**Locating the pressure at which ZrH2 (I4/mmm) attains a prescribed basal-plane Drude plasma energy**

This section follows a search for the pressure that gives ZrH2 (I4/mmm) a basal-plane Drude plasma energy of 3.780 eV, within 0.020 eV, the basal-plane Drude plasma energy being calculated with PBEsol in the unnamed code. The calculations, however, can be carried out only at the settings 0, 4, 8 and 16 GPa, and the answer must therefore be sought among these values.

We begin at 0 GPa, where the calculation gives 3.697 eV. The search began at an end of the available settings, where the result proved too low. With every remaining option on the opposite side, the natural next step was 8 GPa, and it produced 3.871 eV. On a linear estimate based on the last two runs the target lies at roughly 3.8 GPa. Of the settings available, 4 GPa comes closest, and there the result is 3.770 eV. With 3.770 eV at 4 GPa, the target of 3.780 eV is met, and the search ends after three runs.